**Searching crystals of space group R-3m for a target maximum zone-centre phonon frequency without LO shift**

The target is a maximum zone-centre phonon frequency without LO shift of 137 cm⁻¹, with a tolerance of 20 cm⁻¹. We compute candidates from 11 crystals of space group R-3m one after the other, using MACE-MPA-0 in MACE.

Before the search starts, we list the mean nearest-neighbour distance of each candidate from earlier calculations.

| candidate | mean nearest-neighbour distance (Å) |
|---|---|
| KSbO2 | 2.4963 |
| AgAuPdSn | 2.8639 |
| ZrNiSi4 | 2.3988 |
| Zr3Hf2Se10 | 2.7111 |
| TaCrC2 | 2.1114 |
| Cu3AuO2 | 1.8959 |
| Zr2Hf3N5 | 2.2582 |
| AgPt | 2.8017 |
| SrMgS2 | 2.7689 |
| Fe3Ni2 | 2.4505 |
| LaCuPO | 2.3673 |

Among crystals of space group R-3m, a larger mean nearest-neighbour distance has mostly gone together with a lower maximum zone-centre phonon frequency without LO shift in earlier results, and the search makes use of this.

We start with TaCrC2. The calculation gives 600 cm⁻¹. Since the result is too high, we go to a larger mean nearest-neighbour distance: AgPt, at 2.8017 Å, gives 165 cm⁻¹. A straight line through the two latest results points to a mean nearest-neighbour distance near 2.8461 Å. Of the candidates left, AgAuPdSn (2.8639 Å) fits best. It gives 139 cm⁻¹. The value meets the target of 137 cm⁻¹ within the tolerance, so this crystal is the one we want.